This search looks for the pressure at which the minimum direct gap of AlB3N4 (Imm2) equals 3.422 eV, with a tolerance of 0.030 eV. The calculations are done with r2SCAN+D3(BJ) in VASP 6.6.1. Only the settings 0, 1.5, 3, 4.5 and 6 GPa can be computed.

The search begins at 6 GPa, which gives 3.839 eV. A value too high at the extreme setting leaves settings on one side only. Of these, 3 GPa comes next. Its result is 3.574 eV. By a linear estimate from the two most recent runs, the target lies at about 1.3 GPa. At 1.5 GPa, the nearest available setting, the result is 3.436 eV. With the target at 3.422 eV, the result falls within the tolerance. The search therefore stops.

The runs described above are listed below in the order in which they were made.

```
pressure (GPa)  minimum direct gap (eV)
6                                 3.839
3                                 3.574
1.5                               3.436
```